### Reaching a wanted density in GeFe2O4 (spinel): a scan of the pressure

Calculations with PBE in the unnamed code are used to find the pressure at which GeFe2O4 (spinel) has a density of 5.599 g/cm³, to within 0.020 g/cm³. The choice is limited to 0, 3, 6 and 12 GPa, because runs were possible only at these settings.

We start at 0 GPa, which gives 5.461 g/cm³.
Up to this point the value was too low. It is known that pressure raises the density, so the search moved to 6 GPa and obtained 5.639 g/cm³.
The runs at 0 GPa and 6 GPa enclose the target, so we continue at 3 GPa in between. This gives 5.553 g/cm³.
The search ended without a match. Between the adjacent settings 3 GPa and 6 GPa the result passes 5.599 g/cm³, but neither setting is within the tolerance. The best is 6 GPa, with 5.639 g/cm³, and a straight line between the two points reaches the target at about 4.6 GPa.